**Progress report: searching crystals that contain platinum for a given density**

Among 12 crystals that contain platinum, I am looking for one with a density of 14.9 g/cm³, within 0.3 g/cm³. I calculate the density one candidate at a time with r2SCAN in VASP.

The candidates are listed below with their known values of mean atomic mass.

| candidate | structure | mean atomic mass (u) |
|---|---|---|
| Sr2CdPt | R3m | 120.7 |
| Al6Cu5Pt | Pmmm | 56.2 |
| AlNiAgPt | Pmmm | 97.2 |
| Hf5Pt3Si8 | Pm | 106.4 |
| TiPt | R-3m | 121.5 |
| LaGa5Pt | P4/mmm | 97.5 |
| PtSe | rock salt | 137.0 |
| CoNiPt | I4mm | 104.2 |
| FePt | P4/mmm | 125.5 |
| TaAlPt | half-Heusler | 134.3 |
| Ag3Au2Pt | C2 | 152.1 |
| Ni2Pt2SiGe3 | Pm | 94.2 |

To choose the next candidate, I relied on earlier results for crystals that contain platinum: in these, a higher mean atomic mass mostly comes with a higher density.

1. First I calculated TaAlPt, and the density is 12.2 g/cm³.
2. The value is too low. So the next pick is Ag3Au2Pt, whose mean atomic mass is higher, at 152.1 u. It gives 14.9 g/cm³.

I therefore ended the search here, since this is the crystal I set out to find.